**Searching over strain along [001] under uniaxial stress for a target volume per atom in Mn2TeSe (P4/mmm)**

At which strain along [001] under uniaxial stress does the volume per atom of Mn2TeSe (P4/mmm) come to 22.79 Å³, within 0.04 Å³? I answered this with r2SCAN calculations in GPAW. Runs can be done at -3, -1.5, 0, +1.5 and +3 % and at no other setting.

I started at 0 %, which gave 22.39 Å³. The value so far is too low. Since stretching a crystal usually gives it more volume, I moved to +3 %, which gave 22.77 Å³. Since this lies within the tolerance, no further runs were needed. The search took two runs in total.